Goal: find the biaxial strain in the (010) plane at which the strain normal to the plane of Sn8Te3Se3S2 (Pmm2) reaches -1.92 %, within 0.20 %. Calculations with SevenNet-0 in SevenNet. The grid of settings is fixed at -2, -1, +1 and +2 %, so every run has to use one of these.

The first calculation, at -1 %, returns 0.98 %. As a crystal that is stretched in a plane usually gets thinner across it, a value that is too high calls for a step toward +1 %. That run gives -0.97 %. Drawing a line through the last two results gives about +2.0 %. At +2 % the result is -1.92 %. Close enough to the target of -1.92 %. Search finished.